The search covers 15 crystals of space group P4/mmm that contain iodine. Target: a band gap of 0.84 eV, tolerance 0.10 eV. Each candidate is calculated separately with PBE in Quantum ESPRESSO 7.5. Formation energy for each candidate, from earlier calculations:

| candidate | formation energy (eV/atom) |
|---|---|
| CsPbIF2 | −1.93 |
| K2IBr | −1.64 |
| CsPbICl2 | −1.42 |
| RbSnIBr2 | −1.19 |
| RbSrIBr2 | −1.94 |
| MgVPI | −0.07 |
| CsTlI2 | −1.18 |
| NaLaPI | −1.24 |
| Tl2SnPbI6 | −0.63 |
| Na2CaIN | −0.62 |
| NaLaAsI | −1.27 |
| K2SnPbI6 | −0.99 |
| KTlI2 | −1.14 |
| NaTlI2 | −0.98 |
| Ag6IClO2 | −0.10 |

Among crystals of space group P4/mmm that contain iodine, formation energy and band gap mostly move in opposite directions in earlier results: a higher formation energy goes with a smaller band gap. The search uses this.

Candidate 1: MgVPI. Result: 0.00 eV. The result is below the target, so the next candidate has a lower formation energy: Na2CaIN, at −0.62 eV/atom. It gives 0.00 eV. To raise the value, a crystal with a lower formation energy is taken: K2SnPbI6, at −0.99 eV/atom. Its result is 0.82 eV. This crystal satisfies the requirement, so no further candidates are checked. Total: three runs.